### Adjusting the biaxial strain in the (0001) plane to set the volume per atom of GaCuS2 (P3m1)

For GaCuS2 (P3m1), we search for the biaxial strain in the (0001) plane that brings the volume per atom to 18.423 Å³ within 0.040 Å³. Each run is a PBEsol calculation in Quantum ESPRESSO. The choice is limited to -3, -2, -1 and 0 %. Runs at other settings are not possible.

A first run at -1 % yields 18.176 Å³.

The result so far is too low, and stretching a crystal usually gives it more volume. On that basis the search continues with 0 %, which returns 18.433 Å³.

That is close enough to the target of 18.423 Å³, and the search stops after two runs.